## Selecting from crystals that contain oxygen by minimum direct gap

Which of 15 crystals that contain oxygen has a minimum direct gap of 2.92 eV, within 0.10 eV? The minimum direct gap is calculated with PBEsol in CP2K, one candidate at a time. Earlier calculations give the mean nearest-neighbour distance of each candidate:

```
candidate          structure  mean nearest-neighbour distance (Å)
HfSi2O6                   C2                               1.6616
K3NbO8                 I-42m                               1.8422
BaSc2HfO6             P4/mmm                               2.1286
HfSi2O6                 C222                               1.6558
KBaHfNbO6              F-43m                               2.1913
Zr3TiO8                I-42m                               1.9816
TiO2                  P6_422                               1.8120
BaCaTi2O6               P4mm                               2.0650
Sr2SO5                  C2/m                               1.8030
NbAlO4                 P-4m2                               1.9118
SrZrCO                  P3m1                               2.1588
CaZn2O3                 P3m1                               2.0062
BaSr2Ti3O9             P-3m1                               2.1266
YAsO4               I4_1/amd                               1.8180
PbZrO3      cubic perovskite                               2.2579
```

For crystals that contain oxygen, a larger mean nearest-neighbour distance has mostly gone with a smaller minimum direct gap in earlier results. The choice is guided by that.

Starting with CaZn2O3 gives 1.08 eV. Since the result falls short of the target, HfSi2O6 (C2) follows, with a smaller mean nearest-neighbour distance of 1.6616 Å, and yields 5.29 eV. From the last two results, a straight line points to a mean nearest-neighbour distance near 1.8556 Å. Running K3NbO8, at 1.8422 Å, gives 2.89 eV. This is the crystal that was looked for. It meets 2.92 eV, and the search needed three runs.